Runs with PET-OMat-S in UPET 0.3.1 determine the pressure at which AlGa2P3 (I-4m2) has a mean nearest-neighbour distance of 2.3469 Å, within 0.0030 Å. Only the settings 0, 2, 4 and 8 GPa are available for this search.

The first run, at 0 GPa, gives 2.3828 Å. So far the result is too high, and pressure usually brings the atoms closer together. The next run therefore uses 2 GPa and yields 2.3636 Å. By a linear estimate from the last two runs, the target lies at about 3.7 GPa. At the nearest setting, 4 GPa, the result is 2.3463 Å. This result is close enough to 2.3469 Å, and the search ends after three runs.

The table below lists every run described above, in the order of execution.

| pressure (GPa) | mean nearest-neighbour distance (Å) |
|---|---|
| 0 | 2.3828 |
| 2 | 2.3636 |
| 4 | 2.3463 |